We search 15 crystals of space group R3m for a minimum direct gap of 1.571 eV, allowing 0.090 eV. The candidates are calculated one after another with r2SCAN, using VASP 6.6.1. The crystal structures were relaxed beforehand with PBEsol.

Each candidate's mean atomic mass is already available, as the table shows.

```
candidate   mean atomic mass (u)
Ga3AlAs4                    67.0
Zn3In2O6                    47.4
In5AsP4                     77.3
SiC3                        16.0
ScZnGaO4                    34.9
B2PN                        16.7
LaYCO                       64.0
CdSnSeS                     85.5
Al5SbAs4                    55.6
Zn3Al2O6                    31.5
AlIn6As3P4                  76.0
Zn2Al2CdO6                  35.7
Ga5As4P                     67.9
InAlSb2                     96.3
Zn3Ga2O6                    39.2
```

The choice is guided by earlier results for crystals of space group R3m, in which a higher mean atomic mass mostly comes with a smaller minimum direct gap. We begin with Al5SbAs4. Its minimum direct gap comes out as 1.265 eV. Since the value is too low, we choose Zn3In2O6, whose mean atomic mass is lower, at 47.4 u. Its result is 1.031 eV. With Zn3In2O6, the value moved away from the target instead of towards it. This shows that the mean atomic mass does not settle the matter alone, and the search continues. To bring the value up, we pick a crystal whose mean atomic mass is lower: Zn3Al2O6, at 31.5 u. The result is 2.199 eV. The linear estimate from the last two results is a mean atomic mass of about 40.0 u. Of the crystals left, Zn3Ga2O6, at 39.2 u, is nearest, and it gives 1.485 eV. Its value matches the target of 1.571 eV within the tolerance, and the search stops after four runs.